# Search among crystals that contain indium for a given effective electron mass

Using PBE+D4 in VASP 6.6.1, the effective electron mass is calculated for candidates from 8 crystals that contain indium in turn until one lies within 0.004 mₑ of 0.040 mₑ. Earlier calculations provide the minimum direct gap of all candidates. They are collected in the table below.

\begin{tabular}{lrr}
\hline
candidate & structure & minimum direct gap (eV) \\
\hline
Ga3InTe2Se2 & P3m1 & 0.3 \\
Ga3InS4 & P3m1 & 1.3 \\
Ga3InSe4 & P3m1 & 0.6 \\
GaInS2 & R3m & 0.9 \\
InAlSb2 & P-4m2 & 0.5 \\
AlIn2N3 & Cmc2\_1 & 0.7 \\
AlInAs2 & P-4m2 & 0.7 \\
Ga3InSe2S2 & P3m1 & 0.9 \\
\hline
\end{tabular}

For crystals that contain indium, earlier results link a larger minimum direct gap with a larger effective electron mass in most cases. Candidates are picked on that basis.

The first calculation, for Ga3InS4, yields an effective electron mass of 0.182 mₑ. The value exceeds the target, so the search moves to a smaller minimum direct gap. InAlSb2, at 0.5 eV, gives 0.041 mₑ. This crystal meets the target, which ends the search.